Target: a minimum direct gap of 1.56 eV for MoS2 (P6_3/mmc), within 0.02 eV. Variable: biaxial strain in the (0001) plane. Method: PBE+SOC in GPAW 26.7.0. Before these calculations, all structures had been relaxed with PBE+D3(BJ). The available settings are limited to -1.6, -0.8, 0, +0.8 and +1.6 %.

At 0 % the result is 1.65 eV.

The result exceeds the target, but one point does not fix the direction. Second run at +0.8 %: 1.56 eV. This is within tolerance. The search ends.